Thickness of a film with (10-10) faces as a control on the minimum direct gap of InN (wurtzite)

The question here concerns InN (wurtzite): for what thickness of a film with (10-10) faces is its minimum direct gap equal to 0.21 eV, within 0.02 eV? I address it with PBEsol, as implemented in the unnamed code. The available data are limited to the settings 6.1, 9.2, 12.3 and 15.3 Å.

A first calculation at 15.3 Å yields 0.15 eV. I began at one end of the range of settings, and the result there was too low. All remaining candidates lie on the opposite side, so the second run uses 12.3 Å. It gives 0.22 eV. The result falls within the tolerance, and two runs were enough to reach it.